The task is to find the biaxial strain in the (001) plane at which Pb3SeS2 (I4/mmm) has a band gap of 0.55 eV, give or take 0.01 eV. We use PBE in VASP and try one setting after another. Only 0, +0.8, +1.6 and +2.4 % are available as settings for the runs, and any answer must be chosen from among them.

Our first calculation, at 0 %, yields 0.44 eV. Since the first run sat at the edge of the available settings and its value was too low, all remaining candidates lie on one side. Of these, +1.6 % comes next, and it gives 0.52 eV. A linear estimate from the last two runs points to roughly +2.20 %. The nearest setting we can use is +2.4 %, which gives 0.55 eV. That result is close enough to the target, 0.55 eV, and the search ends after three runs.